## Choice of a crystal with a prescribed volume per atom from crystals of space group P-3m1 that contain oxygen

The question here is which of 12 crystals of space group P-3m1 that contain oxygen has a volume per atom of 20.165 Å³, within 0.300 Å³. I calculated the volume per atom for one candidate at a time with SevenNet-0+D3(BJ) in SevenNet 0.13.0.

For all candidates the mean atomic mass is known beforehand, as shown here.

```
candidate     mean atomic mass (u)
AlGaCu2O4                       36
Mg4ZnHgO6                       38
BaSr2MgGe2O8                    44
BaSr2MgSi2O8                    37
MgH2O2                          12
BaMgAg2P2O8                     41
Mg4ZnSnO6                       31
Mg2H2O3                         14
La2SeO2                         78
Ga2InBiO6                       56
Ba3ZrPb2O9                      71
BaNa2MgP2O8                     28
```

In earlier results for crystals of space group P-3m1 that contain oxygen, those with a higher mean atomic mass mostly had a larger volume per atom. I relied on this when choosing the next candidate.

I began with AlGaCu2O4, which gave 10.528 Å³.

This is too low, so I turned to a crystal with a higher mean atomic mass: La2SeO2, whose mean atomic mass is 78 u. It gave 20.339 Å³.

With this result inside the tolerance, this crystal is the one sought, found after two runs.